Screening of crystals that contain yttrium for a chosen net spin moment per atom

Goal: a net spin moment per atom of 0.90 μB (tolerance 0.03 μB) among 8 crystals that contain yttrium. Method: PBE in VASP 6.6.1, one candidate per run.

Earlier calculations provide the mean nearest-neighbour distance for all candidates. I list them here.

| candidate | mean nearest-neighbour distance (Å) |
|---|---|
| YFeO3 (R3c) | 2.0211 |
| YTiAl2O6 (I-42m) | 1.9491 |
| GdYAl4 (F-43m) | 2.9498 |
| YTiTa2O8 (C2) | 1.9707 |
| Y3Ti2AlO9 (P-3m1) | 2.0245 |
| YCo2Pb2 (I4/mmm) | 2.7214 |
| KYMn2O6 (P-6m2) | 2.0580 |
| YHfFe2Co2 (Imm2) | 2.6017 |

To choose among the candidates, I rely on earlier results for crystals that contain yttrium, which show that those with a larger mean nearest-neighbour distance mostly have a larger net spin moment per atom. My first calculation was for Y3Ti2AlO9. It gave 0.06 μB. To bring the value up, I picked YCo2Pb2, with a larger mean nearest-neighbour distance (2.7214 Å), and got 0.29 μB. The result is below the target. Next came GdYAl4, with a larger mean nearest-neighbour distance of 2.9498 Å, which gave 1.27 μB. None of the candidates met the target of 0.90 μB. From the search rule and the results of three runs, I expect the wanted crystal to have a mean nearest-neighbour distance between 2.7214 Å and 2.9498 Å. No untried candidate lies in that interval. My closest result is 1.27 μB, for GdYAl4.